This section describes a search for the thickness of a film with (110) faces at which the calculated mean nearest-neighbour distance of MgHgTe2 (I-42d) equals 2.7590 Å within 0.0008 Å. All runs used HSE06 as implemented in the unnamed plane-wave code. Runs are available at 6.8, 9.1, 11.4 and 13.7 Å and at no other settings.

At 13.7 Å, the calculated value is 2.7726 Å. Since the first run was made at an extreme setting and the value obtained was too high, the remaining settings all lie on one side. Of these, 9.1 Å is the next, and it gives 2.7589 Å. With the target of 2.7590 Å now matched within the tolerance, the search ends after two runs.